# A target Young's modulus among crystals that contain strontium

This search runs through 9 crystals that contain strontium, one calculation at a time, until one has a Young's modulus of 185.7 GPa, within 7.0 GPa. All calculations use MACE-MPA-0 in MACE. The table below gives the volume per atom for each candidate, taken from earlier calculations.

| candidate | structure | volume per atom (Å³) |
|---|---|---|
| SrMgO2 | Pnma | 14.29 |
| Sr2FeRuO6 | Fm-3m | 12.54 |
| SrTi2SnO6 | P4/mmm | 12.27 |
| SrCaRu2O6 | Fm-3m | 12.41 |
| Ba2Sr7 | P-3m1 | 56.02 |
| Sr2NbSnO6 | P4/m | 13.76 |
| SrHfCO | P3m1 | 18.38 |
| Sr3HfTi2O9 | P-3m1 | 12.89 |
| SrAs2O6 | P-31m | 12.96 |

Earlier results for crystals that contain strontium show that those with a larger volume per atom mostly have a lower Young's modulus. This trend guides the choice among the candidates.

1. The calculation for SrTi2SnO6, the first candidate, gives 235.4 GPa.
2. The result is above the target. Turning to a crystal with a larger volume per atom, we pick SrMgO2 (14.29 Å³) and get 120.5 GPa.
3. The result is below the target. Turning to a crystal with a smaller volume per atom, we pick Sr2FeRuO6 (12.54 Å³) and get 188.6 GPa.

The value now falls within the accepted range around the target, so this is the crystal the search was after.